We looked for the pressure at which the lattice parameter a of WO3 (Pbcn) comes to 7.290 Å, give or take 0.020 Å. All runs were done with HSE06 in the unnamed plane-wave code. Keep in mind that results exist only at 0, 4, 8 and 12 GPa.

Starting at 0 GPa, we get 7.566 Å. The value so far is too high. Since pressure usually shortens the lattice parameters, the next setting to try is 8 GPa, which gives 7.187 Å. From the last two runs, a linear estimate gives roughly 5.8 GPa. The next run is at 4 GPa, the nearest available, and gives 7.291 Å. That result is within the tolerance, which ends the search.

To keep track, the runs above are listed again in the table, in the same order in which they were made.

| pressure (GPa) | a (Å) |
|---|---|
| 0 | 7.566 |
| 8 | 7.187 |
| 4 | 7.291 |